Finding the shear strain between [001] and [100] at which In2AsP (P-4m2) reaches a target mean nearest-neighbour distance

Using VASP 6.6.1 with PBEsol, we search for the shear strain between [001] and [100] that gives In2AsP (P-4m2) a mean nearest-neighbour distance of 2.560 Å, accepting any result within 0.001 Å of this value. Runs are available at 0, +2.25, +4.5 and +6.75 % and at no other setting.

At 0 %, the starting point of the search, the result is 2.577 Å. The extreme setting used in the first run produced a value that was too high, which leaves only one side of the range open. The run with +4.5 % follows and gives 2.565 Å. Drawing a straight line through the two most recent results, we estimate that the target is reached near +6.4 %. We therefore run at +6.75 %, the closest available setting, and obtain 2.560 Å. The result therefore agrees with the target of 2.560 Å within the tolerance, and no further runs are needed.